Using PBE+D3(BJ) in VASP 6.6.1, the strain along [1-100] under uniaxial stress was adjusted from run to run to bring the density of TiSeS (P-3m1) to 4.577 g/cm³, within 0.006 g/cm³. The available settings are limited to -2, -1, 0, +1 and +2 %.

At 0 %, the starting point, the result is 4.589 g/cm³. It is known that stretching a crystal usually lowers its density. As the value at this point was too high, +2 % was chosen next and returned 4.532 g/cm³. With 0 % and +2 % on either side of the target, +1 % is chosen in between, yielding 4.561 g/cm³. Neither 0 % nor +1 % gives a result within the tolerance, although 4.577 g/cm³ lies between them. Of the two, 0 % is nearer, with 4.589 g/cm³. A linear estimate between the two results puts the target at about +0.4 %.